## Which of the crystals of the Cu3Au type that contain rhodium has the wanted density?

Which of 8 crystals of the Cu3Au type that contain rhodium has a density of 18.01 g/cm³, within 0.20 g/cm³? We calculate the density for one candidate at a time with LDA in GPAW. Each candidate's mean atomic mass is known in advance, as the following table shows.

<table>
<tr><th>candidate</th><th>mean atomic mass (u)</th></tr>
<tr><td>AgRh3</td><td>104.15</td></tr>
<tr><td>NbRh3</td><td>100.41</td></tr>
<tr><td>AuRh3</td><td>126.43</td></tr>
<tr><td>Al3Rh</td><td>45.96</td></tr>
<tr><td>Ga3Rh</td><td>78.02</td></tr>
<tr><td>TaRh3</td><td>122.42</td></tr>
<tr><td>Au3Rh</td><td>173.45</td></tr>
<tr><td>Ag3Rh</td><td>106.63</td></tr>
</table>

Among crystals of the Cu3Au type that contain rhodium, earlier results indicate that the mean atomic mass and the density tend to rise together. This is used to guide the choice. The search opens with TaRh3, and its density is 14.53 g/cm³. The last result is too low, which points to a crystal with a higher mean atomic mass. For Au3Rh, with 173.45 u, we get 18.01 g/cm³. That settles it: this is the crystal the search set out to find.